The search here runs through 13 films that contain magnesium, looking for an ionisation energy of 6.657 eV within 0.100 eV. Each candidate is calculated in turn with r2SCAN, using the unnamed plane-wave code. For every candidate, the band gap is known from previous calculations:

```
candidate          crystal structure                    film  band gap (eV)
MgZnSe2(10-10)                  R-3m                   4.4 Å          0.310
MgHgS2(010)                       Cm                  10.3 Å          2.044
MgWO4(010)                      P2/c                  17.3 Å          3.906
MgCd4Te4S(010)                    Cm                   9.1 Å          2.094
Mg2Cd3Te3Se2(010)                 Cm                   4.5 Å          2.802
MgCdS2(11-20)                   P3m1                  10.2 Å          2.865
MgSe(11-20)                        –  8 Å, Se at the surface          3.542
BaSr2MgO4(11-20)                   –  8 Å, Mg at the surface          2.138
SrMg2As2(10-11)                P-3m1                  16.9 Å          1.809
Sr2MgSb2(100)                 Cmc2_1                   4.7 Å          0.815
MgCdSe2(11-20)                   R3m                   8.6 Å          2.482
Mg4Se3S(11-20)                 P-6m2                   8.9 Å          2.918
Mg4Zn3O7(001)                   C2/m                  13.4 Å          2.236
```

Guided by earlier results for films that contain magnesium, the search relies on the finding that those with a larger band gap mostly show a higher ionisation energy.

To begin, MgZnSe2(10-10) is calculated. Its ionisation energy is 4.575 eV. Below the target, then. Next in line is MgCd4Te4S(010), chosen for its larger band gap of 2.094 eV, and it gives 5.793 eV. The last two points suggest, along a straight line, a band gap near 3.359 eV. Among those left, MgSe(11-20) is closest at 3.542 eV, and its result is 6.594 eV. This crystal fits, and the search ends here.